This search looks for the pressure that brings the volume per atom of ZrTa4C5 (R-3m) to 11.04 Å³, to within 0.03 Å³, using PBE in VASP 6.6.1. Runs are available at 0, 5, 10 and 15 GPa and at no other settings.

To begin with, a run at 10 GPa gives 11.19 Å³. It is known that pressure lowers the volume per atom. Since the value found so far is too high, the search shifts accordingly to 15 GPa, where the result is 11.04 Å³. That is within the tolerance, so the search ends there, after two runs.